**Choosing the biaxial strain in its plane for a target maximum zone-centre phonon frequency without LO shift in GeSe (single layer)**

This section looks for the biaxial strain in its plane that brings the maximum zone-centre phonon frequency without LO shift of GeSe (single layer) to 234.44 cm⁻¹ within 0.80 cm⁻¹. Each run is a PET-OMAD-S calculation in UPET 0.3.1. The settings we are able to run are -1.5, 0, +1.5 and +3 %, and no others.

Starting at 0 %, we obtain 229.31 cm⁻¹.

Since the value is too low and one run gives no direction, we try +1.5 % next, which gives 234.26 cm⁻¹. That falls within the tolerance, so the search is finished.